Problem: find a crystal among 9 point defects in crystals that contain silicon with a maximum gap near the Fermi level of 1.79 eV, within 0.08 eV. Method: calculate the maximum gap near the Fermi level with GFN1-xTB in tblite, candidate by candidate. The distance to the site's neighbours of the candidates, from earlier calculations, is as follows.

```
candidate,crystal structure,defect,mean distance to neighbours (Å)
Si7SnC8,Cm,"Sb-doped, cell of 32 atoms",2.128
Si4Ge5Sn,Imm2,"As-doped, cell of 30 atoms",2.488
SiGe5,Imm2,"B-doped, +1% biaxial strain in the (001) plane, cell of 30 atoms",2.174
Si3SnC4,P-43m,"Bi-doped, cell of 64 atoms",2.164
SiC,wurtzite,"P-doped, −0.75% biaxial strain in the (0001) plane, cell of 36 atoms",1.853
Si4SnC5,R3m,"Ge-doped, cell of 70 atoms",2.030
GeSiC2,P-4m2,"Bi-doped, cell of 32 atoms",2.307
Si2Ge,Cm,12.5% P,2.402
Si5SnC6,P31m,"Ge-doped, cell of 36 atoms",2.015
```

For point defects in crystals that contain silicon, earlier results show that distance to the site's neighbours and maximum gap near the Fermi level mostly move in opposite directions: a larger distance to the site's neighbours usually means a smaller maximum gap near the Fermi level. The choice follows from this.

For the first candidate, P-doped SiC, the calculation gives 2.26 eV.

The result is above the target. We therefore turn to a crystal with a larger distance to the site's neighbours, namely Ge-doped Si4SnC5 (2.030 Å), and obtain 1.83 eV.

No further crystals need to be checked, since this one is within the tolerance of the target.